### A crystal among crystals that contain indium with the target band gap

I went looking among 13 crystals that contain indium for one with a band gap of 1.531 eV (tolerance 0.090 eV), running VASP 6.6.1 with r2SCAN+rVV10 on one candidate after another. I should mention that the geometries were relaxed beforehand with PBE.

The mean atomic mass is already known for every candidate, and I list it below.

```
candidate          mean atomic mass (u)
CrInO3 (Pna2_1)                    43.0
Sc2InN3 (Immm)                     41.1
AlIn3As2P2 (R3m)                   72.9
In3Sb2P (I4/mmm)                  103.2
In2TeS (R-3m)                      97.3
In2AsP (R3m)                       83.9
AlInO3 (Cm)                        38.0
NaMn2InS4 (I-42m)                  47.0
In2BiP (R3m)                      117.4
Ga3In2As5 (R3m)                    81.3
In8As3P5 (Pm)                      81.1
AlGaIn2N4 (Pm)                     47.8
In2SbAs (R-3m)                    106.6
```

Among crystals that contain indium, a higher mean atomic mass has mostly gone with a smaller band gap in earlier results. I let that steer which candidate to try.

For In8As3P5, my first calculation, I got 0.475 eV. Too low. Next I took AlGaIn2N4, whose mean atomic mass is lower (47.8 u), and got 0.934 eV. As the last result was too low, the search moved to a lower mean atomic mass and took AlInO3 (38.0 u), giving 2.426 eV. From a linear estimate based on the last two results, the target should be near a mean atomic mass of 43.9 u. The closest remaining candidate is CrInO3, at 43.0 u, which gave 1.397 eV. The last two points, on a straight line, suggest a mean atomic mass of about 42.3 u. Among those left, Sc2InN3 is nearest with 41.1 u. It came out at 1.548 eV. So this one fits, and I did not need to look further.